## The in-plane stress of In3Te2S (P-3m1) as a function of biaxial strain in the (0001) plane

The aim is the biaxial strain in the (0001) plane that brings the in-plane stress of In3Te2S (P-3m1) to 0.37 GPa within 0.09 GPa. The calculations use PBE in VASP. Calculations are available only at -1.5, -0.75, +0.75 and +1.5 %.

The first run, at −1.5 %, gives −0.95 GPa. The value so far is too low. Since more stretching needs more tensile stress, the next run used −0.75 %, which gave −0.45 GPa. The linear estimate from the last two runs places the target near +0.48 %. We run at +0.75 %, the closest available setting, and obtain 0.43 GPa. The result meets the target of 0.37 GPa within the tolerance, ending the search after three runs.